### A crystal with a chosen longitudinal speed of sound among crystals of space group Cmmm that contain oxygen

Among 15 crystals of space group Cmmm that contain oxygen, we search for a longitudinal speed of sound of 9.4 km/s, with a tolerance of 0.1 km/s. The longitudinal speed of sound is calculated for one candidate after another, with rigid-ion Morse in LAMMPS 22 Jul 2025.

The table below gives the known mean atomic mass of every candidate.

| candidate | mean atomic mass (u) |
|---|---|
| Ba2SrZr2SnO9 | 53.83 |
| SiGeSn2O8 | 38.84 |
| Zr2TiSiO8 | 32.20 |
| TiSiGe2O8 | 29.10 |
| Ba2CaSn3O9 | 54.32 |
| TiSiO4 | 23.32 |
| Ba3Ti2SnO9 | 51.36 |
| SiGeO4 | 27.45 |
| Sr3Zr2SnO9 | 47.20 |
| GeSn3O8 | 46.40 |
| BaSr2Zr2SnO9 | 50.51 |
| TiGeO4 | 30.75 |
| Ti2Sn3O10 | 40.79 |
| TiSnO4 | 38.43 |
| BaSr2Zr3O9 | 48.68 |

Among crystals of space group Cmmm that contain oxygen, a higher mean atomic mass mostly goes with a lower longitudinal speed of sound. This is known from earlier results. It guided my choice. Our first candidate is BaSr2Zr2SnO9, with a calculated longitudinal speed of sound of 7.2 km/s. Since the result is too low, we look for a lower mean atomic mass. TiGeO4 has 30.75 u. Its result is 9.3 km/s. The value is close enough to 9.4 km/s. This crystal is the answer.